**Locating the biaxial strain in the (001) plane at which ThO2 (fluorite) reaches a target density**

Using SevenNet-l3i5 in SevenNet 0.13.0, we look for the biaxial strain in the (001) plane at which the density of ThO2 (fluorite) equals 10.040 g/cm³ to within 0.030 g/cm³. The choice is limited to -2, -1, 0, +1 and +2 %. Runs at other settings are not possible.

Our starting point is +1 %, which gives 9.745 g/cm³. The result so far is too low, and stretching a crystal usually lowers its density. On that basis the search continues with -1 %, which returns 10.023 g/cm³. The result lies within the tolerance, which completes the search after two runs.